For MnFeNi3Pt3 (P-4m2), the biaxial strain in the (001) plane is varied until the volume per atom comes to 13.628 Å³, within 0.040 Å³. The calculations use PBE in VASP. The choice of setting is restricted to -3, -1.5, 0, +1.5 and +3 %.

The first run, at 0 %, gives 13.269 Å³. The search moves to +3 %, because the value is too low and stretching a crystal usually gives it more volume. At +3 % the result is 13.606 Å³. This is within the tolerance, and the search ends after two runs.